Which of 10 crystals of space group C2/m that contain sulfur has a density of 4.76 g/cm³, within 0.20 g/cm³? I calculate the density with PBEsol in VASP, one candidate at a time.

For every candidate I already know the mean atomic mass, as the following table shows.

| candidate | mean atomic mass (u) |
|---|---|
| In2BiSbS4 | 86 |
| Pb6Te2SeS3 | 139 |
| BaW2S6 | 77 |
| KCu3S2 | 49 |
| Mg6Si2SO | 25 |
| CdPb5S6 | 112 |
| La4SeSO4 | 73 |
| BiS2 | 91 |
| Li2VNiS4 | 31 |
| Ti5TlS8 | 50 |

For crystals of space group C2/m that contain sulfur, earlier results suggest that the density is mostly higher where the mean atomic mass is higher. I let this guide the search.

For BaW2S6, the first crystal I calculate, the result is 5.30 g/cm³.

Since the value is too high, I choose a crystal with a lower mean atomic mass, namely La4SeSO4 at 73 u. Its result is 6.17 g/cm³.

For La4SeSO4 the result went against the rule of thumb and away from the target. This tells me that more than the mean atomic mass matters, and I go on with the search. To bring the value down, I go to a crystal with a lower mean atomic mass: KCu3S2 (49 u). It gives 4.73 g/cm³.

This is the crystal I was looking for, so the search ends here.